The Debye temperature of TaAs (I4_1md) is to be brought to 427 K, with a tolerance of 5 K, by varying the share of As replaced by P. All values are obtained from PBE calculations in the unnamed plane-wave code. It is assumed that runs are possible at 0, 25, 50, 75 and 100 % and at no other settings.

The first run, at 25 %, gives 382 K.

As the result lies too low and one run gives no direction, a second calculation is carried out at 75 %. It yields 419 K.

Since the last step did not go far enough, 100 % is tried next, in the same direction. The result is 442 K.

The target of 427 K cannot be met with the available settings. It falls between the results for the adjacent settings 75 % and 100 %, neither of which is close enough. The setting 75 % is the nearest, with 419 K. By straight-line interpolation, the target would be reached at about 84 %.

In the table that follows, the runs are reproduced in the sequence in which they were carried out.

| share replaced (%) | elastic Debye temperature (K) |
|---|---|
| 25 | 382 |
| 75 | 419 |
| 100 | 442 |